The task in this entry is to find, among 12 crystals of two elements, one whose band gap is 7.298 eV within 0.200 eV. Each candidate is calculated separately with PBE0@PBE in GPAW 26.7.0. The structures used here had been relaxed beforehand with PBE, not with the method of the calculations themselves.

Each candidate's mean atomic mass is given below. These values are known before the search starts.

```
candidate,structure,mean atomic mass (u)
SiO2,P6_222,20.0
Si3N4,Fd-3m,20.0
Hf8O13,R-3,77.9
MgF2,Pa-3,20.8
MgTe,P6_3mc,76.0
SeO2,P4_12_12,37.0
GeC7,Amm2,19.6
AlN,wurtzite,20.5
HfO2,P2_1/c,70.2
AlP,zinc blende,29.0
Li2O,antifluorite,10.0
TeSe2,C2,95.2
```

Among crystals of two elements, a higher mean atomic mass has mostly gone with a smaller band gap in earlier results. I let this guide which candidate to try. For GeC7, the first candidate, the result is 2.652 eV. To bring the value up I take Li2O, whose mean atomic mass of 10.0 u is lower. It yields 7.302 eV. This crystal meets the target of 7.298 eV, so the search ends here.